**Finding the share of P replaced by N that gives Al3Ga2InP6 (Cm) a chosen lattice parameter a**

We look for the share of P replaced by N at which the lattice parameter a of Al3Ga2InP6 (Cm) reaches 20.300 Å within 0.200 Å, and answer this with SCAN calculations in VASP 6.6.1. The available settings are 0, 16.7, 66.7, 83.3 and 100 %, and no others.

A first calculation at 100 % gives 16.592 Å. A first result below the target at the outermost setting leaves only one direction open. The search therefore turns to 83.3 % and finds 17.418 Å. Drawing a straight line through the last two results, we expect the target at about 25 %. The nearest setting, 16.7 %, yields 19.643 Å. The result approaches the target but does not reach it. A run further on, at 0 %, gives 20.318 Å. With this value inside the tolerance, no further run is needed. For exactly 20.300 Å, interpolation between the runs suggests about 0.4 %.

The runs described so far appear in the following table in the order of their completion.

```
share replaced (%)   a (Å)
100                 16.592
83.3                17.418
16.7                19.643
0                   20.318
```